This entry records a search for the strain along [100] under uniaxial stress at which MgZnO2 (Cm) has a volume per atom of 11.921 Å³, to within 0.008 Å³. All runs use rigid-ion Morse in LAMMPS 22 Jul 2025. Only the settings -2, -1, 0, +1 and +2 % were available for the calculations.

At 0 %, the result was 11.847 Å³. Given that stretching a crystal usually gives it more volume, a value that is too low indicates on which side the next setting should lie. Accordingly, +2 % was chosen and gave 11.918 Å³. This result falls within the accepted tolerance around the target of 11.921 Å³. No further setting was tested.